For Sn4TeS7 (R3m), the aim is a volume per atom of 26.461 Å³ within 0.050 Å³, reached by varying the biaxial strain in the (0001) plane. The runs use SevenNet-l3i5 in SevenNet. Calculations are available only at the settings -1, 0, +1 and +2 %.

The first run, at 0 %, gives 25.741 Å³. It is known that stretching a crystal usually gives it more volume. As the result so far is too low, the search moves to +1 %, where the value is 26.103 Å³.

A straight line through the last two runs reaches the target at about +2.0 %. The nearest available setting is +2 %, which gives 26.463 Å³. This is within the tolerance, and the search ends after three runs.

The runs are summarized below in the sequence in which they were made.

```
strain (%)  volume per atom (Å³)
0                         25.741
1                         26.103
2                         26.463
```